The goal is an effective electron mass of 0.540 mₑ, within 0.008 mₑ, among 11 crystals that contain tin. Each candidate is calculated in turn, using GFN1-xTB in tblite 0.8.0. From earlier calculations, the minimum direct gap of every candidate is already known:

| candidate | structure | minimum direct gap (eV) |
|---|---|---|
| Si5Ge6Sn | C2 | 0.52 |
| Si4GeSnN8 | R3m | 2.85 |
| Si7SnC8 | Cm | 2.35 |
| GeSnC14 | P-4m2 | 3.69 |
| SiGe7Sn2C10 | C2 | 2.38 |
| Si5SnC6 | P31m | 2.83 |
| Si3SnC4 | P-43m | 2.10 |
| Si4SnC5 | Cm | 1.99 |
| Si3SnC4 | Pmm2 | 1.90 |
| GeSnC14 | P-42m | 3.37 |
| Si3SnC4 | Amm2 | 1.82 |

Earlier results for crystals that contain tin show that those with a larger minimum direct gap mostly have a larger effective electron mass. This guides the choice of candidates. For Si3SnC4 (Pmm2), the first candidate, the result is 0.410 mₑ. With the result too low, we turn to Si4GeSnN8, which has a larger minimum direct gap (2.85 eV). Result: 0.478 mₑ. Since the result falls short, the next pick has a larger minimum direct gap: GeSnC14 (P-42m) at 3.37 eV, yielding 0.474 mₑ. Against expectation, GeSnC14 (P-42m) took the value away from the target. Clearly more than minimum direct gap matters here, and the search goes on. With the result too low, we turn to GeSnC14 (P-4m2), which has a larger minimum direct gap (3.69 eV). Result: 0.540 mₑ. The search is therefore over: this crystal meets 0.540 mₑ.